I look for the share of Si replaced by Ga at which the distance to the site's neighbours of TiSi2 (Fddd) comes to 2.7152 Å, within 0.0010 Å, using SevenNet-l3i5 in SevenNet 0.13.0. I could only run the calculations at 0, 4.17, 6.25 and 25 %.

My first run is at 0 % and yields 2.6770 Å.

The first run uses the setting at one end of the range and gives a value that is too low. Only settings on one side remain, so 4.17 % comes next. It gives 2.7077 Å.

The last step went the right way but not far enough, so I go on to 6.25 %. It gives 2.7120 Å.

That moved in the right direction but fell short, so the next run is at 25 %, further on, with 2.7180 Å.

The closest result I obtained is 2.7180 Å, for 25 %. It is not within the tolerance of the target. The neighbouring settings 6.25 % and 25 % bracket 2.7152 Å, and a straight line between their results crosses it at about 16.2 %.